**Screening of crystals that contain indium with respect to minimum direct gap**

Among 12 crystals that contain indium, the one with a minimum direct gap of 0.688 eV, within 0.070 eV, was sought. The minimum direct gap was calculated for one candidate at a time at the LDA level with Quantum ESPRESSO. The structures used here were obtained from a preceding relaxation with PBE.

The table below summarizes the mean atomic mass of the candidates, which was known prior to the search.

```
candidate          mean atomic mass (u)
ScInO3 (R3c)                      41.55
YInN2 (P4/nmm)                    57.94
AlGa3In4N8 (Pm)                   50.47
Y2GaInO6 (P-6m2)                  45.83
Sc4InN5 (I4/m)                    36.47
Sc2AlInN4 (P2/m)                  35.97
In2SiGeO7 (Cm)                    40.21
Rb6AlInO6 (Cm)                    53.61
Y2ScInN4 (C2/m)                   49.20
Mg2AlGaIn2O8 (Pm)                 35.92
Y2Sc4InN7 (R3m)                   40.75
InSbTe3 (Cc)                     123.88
```

Among crystals that contain indium, a higher mean atomic mass has been found in earlier results to go mostly with a smaller minimum direct gap, and the selection was guided accordingly. The search was started with Rb6AlInO6, giving 1.736 eV. This result is too high, so a crystal with a higher mean atomic mass was chosen next: YInN2, whose mean atomic mass is 57.94 u. It gave 0.716 eV. Agreement within the tolerance was thereby obtained, and the search among the crystals was ended after two runs.